**Screening of crystals that contain nickel for a chosen value of the elastic constant C11**

I ask which of 10 crystals that contain nickel has an elastic constant C11 of 216.1 GPa, within 5.0 GPa, and calculate the elastic constant C11 one candidate at a time with PET-OMat-S in UPET. The volume per atom of each candidate is known from earlier calculations and is listed in the table below.

```
candidate            volume per atom (Å³)
Al4CoNi (R-3m)                     15.156
MnNiPdGe (F-43m)                   13.662
Ni4CuAgSn2 (R-3m)                  14.024
Co2NiPt3 (P-3m1)                   13.495
Ni2TeSe (P-3m1)                    16.959
Ni2Ir3Si10 (I4/mmm)                14.685
Al3CoNiRh (P4mm)                   12.427
NiRhBiAs (P3m1)                    18.147
NiPd2PtSi2 (P3m1)                  14.604
In2Ni3Cu3 (R-3m)                   13.590
```

Among crystals that contain nickel, a larger volume per atom has mostly gone with a lower elastic constant C11 in earlier results, and I rely on this to choose among the candidates.

1. Ni2TeSe is calculated first and gives 142.0 GPa.
2. The result falls short of the target. I therefore choose Ni2Ir3Si10, whose volume per atom is smaller at 14.685 Å³, and obtain 219.0 GPa.

I therefore take this crystal as the one I was looking for, since its result meets the target within the tolerance. In total I made two runs.